For MoS2 (P6_3/mmc), the aim is a minimum direct gap of 1.58 eV, within 0.02 eV. The question is what biaxial strain in the plane normal to [001] gets there, and PBEsol calculations in the unnamed code answer it. The search is confined to 0, +0.6, +1.2, +1.8, +2.4 and +3 %, as these are the only settings at which runs can be made.

The first run, at 0 %, gives 1.79 eV. With the first run at a limit of the range and its value too high, the remaining candidates all lie on one side. Trying +0.6 % next gives 1.72 eV.

Drawing a straight line through the last two results points to roughly +1.80 %. The closest setting on offer, +1.8 %, yields 1.59 eV. That is within the tolerance, so the search ends after three runs.